Goal: a volume per atom of 12.68 Å³ for ZrHf7C8 (C2/m), within 0.02 Å³, by choosing the pressure. Method: PBE, run in GPAW. Only the settings 0, 2.5, 5 and 10 GPa are open to us.

We begin at 10 GPa. The result is 12.20 Å³. So far the value is too low. We know that pressure lowers the volume per atom. The search therefore moves to 5 GPa. The result is 12.43 Å³. Draw a straight line through the last two results. It meets the target near -0.4 GPa. We run the nearest setting, 0 GPa, and get 12.68 Å³. This falls within the tolerance. No further runs are needed.